## Which strain along [11-20] under uniaxial stress brings Al3SbPN (P3m1) to the wanted volume per atom

At which strain along [11-20] under uniaxial stress does Al3SbPN (P3m1) reach a volume per atom of 18.854 Å³, within 0.020 Å³? I worked this out with LDA calculations in SIESTA. Keep in mind that the calculations can only be done at -1.5, 0, +1.5 and +3 %.

The first run, at 0 %, gave 18.735 Å³. With the current value too low, and given that stretching a crystal usually gives it more volume, the sensible next step was +3 %. It produced 19.002 Å³.

Going by a straight line through the last two points, about +1.3 % should hit the target. The nearest setting, +1.5 %, gave 18.867 Å³. This lands close enough to the target of 18.854 Å³, and the search ended after three runs.

Below is a table of all the runs described above, in the order I made them.

```
strain (%)	volume per atom (Å³)
0	18.735
3	19.002
1.5	18.867
```